Which share of B replaced by Sn gives BP (wurtzite) a maximum gap near the Fermi level of 0.94 eV, within 0.01 eV? We find out by calculation with TPSS in VASP. These calculations use structures that were relaxed with r2SCAN. Only the settings 0, 2.78, 4.17 and 6.25 % are open to us.

At 4.17 %, the first run yields 0.84 eV.

Too low so far. We cannot yet tell which way to move. The second run, at 6.25 %, yields 0.77 eV.

A straight line through the last two runs reaches the target at about 1.2 %. The nearest available setting is 0 %. It gives 1.01 eV.

The last two runs define a straight line. That line hits the target at roughly 1.8 %. The run at 2.78 %, the nearest setting, gives 0.94 eV.

This falls within the tolerance. No further runs are needed.

Here is the full list of runs, in the order in which they were made.

```
share replaced (%),max. gap near the Fermi level (eV)
4.17,0.84
6.25,0.77
0,1.01
2.78,0.94
```